Calculations with HSE06@PBE in GPAW are used to search 11 crystals of three elements for a band gap of 3.42 eV, within 0.20 eV. One candidate is calculated at a time. All crystal structures had been relaxed with PBEsol before the present calculations were made. Each candidate is listed below together with its known mean atomic mass.

| candidate | mean atomic mass (u) |
|---|---|
| Cd3TeSe2 (P3m1) | 103.80 |
| CsAgO (I4/mmm) | 85.59 |
| PbZrO3 (Cmcm) | 69.28 |
| Mg3CdF8 (C2/m) | 28.11 |
| MgZn2S3 (P3m1) | 41.87 |
| Li2GeO3 (Cmc2_1) | 22.42 |
| Ir2Pb2O7 (Fd-3m) | 82.80 |
| Ga2InP3 (Cm) | 57.86 |
| ZrHf3O8 (Pmmm) | 62.89 |
| Mg2HgSe3 (Imm2) | 81.02 |
| CdSO4 (I-4) | 34.74 |

Previous results for crystals of three elements suggest that a higher mean atomic mass is mostly accompanied by a smaller band gap. The next candidate is chosen on this basis.

The initial candidate is Ga2InP3, which gives 1.91 eV. The result lies below the target, so CdSO4 is taken next because of its lower mean atomic mass of 34.74 u. It gives 5.47 eV. Using a linear estimate from the last two results, the target corresponds to a mean atomic mass of about 48.05 u. MgZn2S3 is closest with 41.87 u, and its calculation yields 3.54 eV. The crystal sought has thus been found after three runs.